Target: density of AlFe3 (Fm-3m) equal to 7.231 g/cm³ ± 0.020 g/cm³, varying the biaxial strain in the (111) plane. Method: PBEsol, run in VASP. Runs can be performed at -2, -1, 0, +1 and +2 %, and at no other setting.

A first calculation at 0 % returns 7.119 g/cm³. It is known that stretching a crystal usually lowers its density. With the present value too low, the next run uses −1 % and gives 7.232 g/cm³. The tolerance is met, and no further runs are needed. The search took two runs. By interpolation, the setting for exactly 7.231 g/cm³ is about −0.99 %.